### Screening antimony-doped crystals for a wanted change in volume per atom

We have 11 antimony-doped crystals and want the one whose change in volume per atom is 1.5 %, within 0.1 %. Each candidate gets its own MACE-MPA-0 calculation in MACE, one after another.

Earlier calculations provide the distance to the site's neighbours for all of the candidates, collected in this table:

| candidate | crystal structure | defect | mean distance to neighbours (Å) |
|---|---|---|---|
| ZnHgSe2 | P3m1 | Sb-doped, cell of 32 atoms | 2.700 |
| SnSeS | C2 | Sb-doped, cell of 24 atoms | 2.943 |
| Si7Ge5 | Cm | Sb-doped, cell of 24 atoms | 2.591 |
| Zn4CdTe4Se | Imm2 | Sb-doped, cell of 50 atoms | 2.950 |
| AlGaBi2 | Cm | Sb-doped, cell of 24 atoms | 2.709 |
| SiGeSn2O8 | Cmm2 | Sb-doped, cell of 24 atoms | 2.042 |
| AlNi | CsCl type | Sb-doped, cell of 32 atoms | 2.575 |
| Si2Ge3Sn5 | R3m | Sb-doped, cell of 30 atoms | 2.830 |
| CoNi2Si6 | Immm | Sb-doped, cell of 36 atoms | 2.462 |
| Zn3Ga2Se6 | R3 | Sb-doped, cell of 33 atoms | 2.615 |
| Ni2SiO4 | spinel | Sb-doped, cell of 28 atoms | 2.290 |

So, going by earlier results for antimony-doped crystals, a larger distance to the site's neighbours mostly means a smaller change in volume per atom, and that is how the candidate is chosen. Our first pick is Sb-doped ZnHgSe2. It comes out at 1.1 %. We're below the target, so we pick Sb-doped Zn3Ga2Se6, whose distance to the site's neighbours of 2.615 Å is smaller. That gives 1.4 %. This is the one we wanted, and the search ends after two runs.